# Search over strain along [0001] under uniaxial stress for a given mean nearest-neighbour distance in Si3Ge3N8 (P-6)

PET-OMat-S calculations in UPET 0.3.1 are used to find at which strain along [0001] under uniaxial stress the mean nearest-neighbour distance of Si3Ge3N8 (P-6) equals 1.7779 Å, within 0.0006 Å. The accessible settings are limited to -2, -1, 0, +1 and +2 %, and no intermediate values can be run.

The search starts at 0 %, which gives 1.7749 Å.

It is known that stretching a crystal usually moves its atoms apart. With the current value too low, the search moves to +2 %, and the run returns 1.7799 Å.

From a linear estimate through the last two runs, the target lies near +1.2 %. The run at +1 %, the closest available, gives 1.7781 Å.

The search is complete, since this value is within the tolerance.